Target lattice parameter a of GaInAs2 (P3m1): determination of the share of In replaced by Al

Target: a lattice parameter a of 4.0745 Å for GaInAs2 (P3m1), within 0.0070 Å, set by share of In replaced by Al. Runs use PET-MAD-S 1.6 in UPET. Calculations are available only at 0, 25, 50, 75 and 100 %.

A first run at 0 % yields 4.1519 Å. Since the first run, at an extreme setting, came out too high, only the settings on one side remain. Setting 50 % follows and gives 4.0742 Å. This meets the target within the tolerance, and no further runs are needed.